# Tuning the volume per atom of MgCo7O8 (P3m1) by strain along [0001] under uniaxial stress

The question is which strain along [0001] under uniaxial stress brings the volume per atom of MgCo7O8 (P3m1) to 12.47 Å³, with a tolerance of 0.01 Å³. It is answered with MACE-MPA-0 calculations in MACE. Only the following settings can be computed: -0.75, 0, +0.75 and +1.5 %.

Starting at 0 %, the result is 12.41 Å³.

The value so far is too low. Since stretching a crystal usually gives it more volume, the next setting is +0.75 %, which gives 12.44 Å³.

Fitting a straight line to the last two results puts the target near +1.50 %. The run is made at +1.5 %, the nearest available setting, giving 12.47 Å³.

With this result the target of 12.47 Å³ is met within the tolerance, after three runs in total.